### Which pressure gives Ge2TeS (P4/mmm) the wanted lattice parameter a

The target was a lattice parameter a of 3.944 Å for Ge2TeS (P4/mmm), within 0.006 Å, reached by varying the pressure. The calculations used PBE in GPAW. Runs were possible only at 0, 1.5, 3 and 6 GPa.

The search started at 0 GPa, which gave 4.068 Å. The last value came out too high. As pressure usually shortens the lattice parameters, the appropriate side was clear, and 3 GPa produced 4.000 Å.

From a straight line through the last two points, the target lay at about 5.5 GPa. A run at the nearest available setting, 6 GPa, returned 3.944 Å. As this lay within the tolerance, the search stopped here, having used three runs.